# Searching crystals that contain niobium for a target band gap

In this example we had 14 crystals that contain niobium and wanted to find one with a band gap of 3.216 eV, within 0.100 eV. We calculated the band gap with r2SCAN+D3(BJ)-ATM in the unnamed code, one candidate at a time. The following table shows the formation energy for each candidate, taken from earlier calculations.

```
candidate	structure	formation energy (eV/atom)
ScNbO4	P-4m2	-3.258
ZrNbCN	P4/mmm	-1.241
NbWO4	P-6m2	-2.213
Ti2NbWO8	Cm	-2.849
NbAlO4	P-1	-2.993
Nb2Br7Cl	Cm	-1.311
Sc2TaNbO8	Cmmm	-3.393
Nb2Se3	P2_1/m	-1.014
Nb2Br3Cl5	P1	-1.463
KNbO3	cubic perovskite	-2.801
Nb4CN3	P3m1	-1.029
TiNb2SnS8	P3m1	-1.142
Sr2NbInO6	Fm-3m	-2.899
NbAlO4	Pbcn	-3.097
```

We used a trend seen in earlier results for crystals that contain niobium: those with a higher formation energy mostly had a smaller band gap. This guided which candidate we picked.

The search started with TiNb2SnS8. The calculation gave 0.000 eV. This was too low, so next we chose a crystal with a lower formation energy: NbAlO4 (Pbcn), whose formation energy is -3.097 eV/atom. It gave 3.217 eV. Since this matched the target of 3.216 eV closely enough, we had found the crystal we wanted.